Identifying one of the crystals of space group R3 with a specified effective electron mass

Among 8 crystals of space group R3, a crystal with an effective electron mass of 0.37 mₑ is sought, within a tolerance of 0.01 mₑ. Each candidate is calculated in turn, with PBEsol in the unnamed plane-wave code. From previous calculations, the following values of the band gap are known for the candidates.

\begin{tabular}{lr}
\hline
candidate & band gap (eV) \\
\hline
ScAlGaInO6 & 3.091 \\
MgHf2ZnO6 & 4.394 \\
AlGa3O6 & 3.317 \\
Ga5InN6 & 1.345 \\
AlGa4InP6 & 1.231 \\
Mg2Zn3CdO6 & 1.200 \\
Na2TaNbO6 & 2.692 \\
LaAl2GaO6 & 3.926 \\
\hline
\end{tabular}

For crystals of space group R3, previous results indicate that the effective electron mass is mostly larger when the band gap is larger. This is used to order the candidates.

The first calculation, for Ga5InN6, yielded 0.14 mₑ. Too low. Following the rule of thumb, ScAlGaInO6 was chosen next for its larger band gap of 3.091 eV, and it gave 0.34 mₑ. A linear estimate from the last two results placed the target at a band gap of about 3.353 eV. The nearest candidate left was AlGa3O6 (3.317 eV), which gave 0.27 mₑ. For AlGa3O6, the result moved in the wrong direction. This shows that the band gap is not all that matters. The search continues with the remaining candidates. As the value is too low, the search moved to a larger band gap, choosing LaAl2GaO6 (3.926 eV). The calculation gave 0.37 mₑ. This identifies the crystal in question, and no further candidates were examined.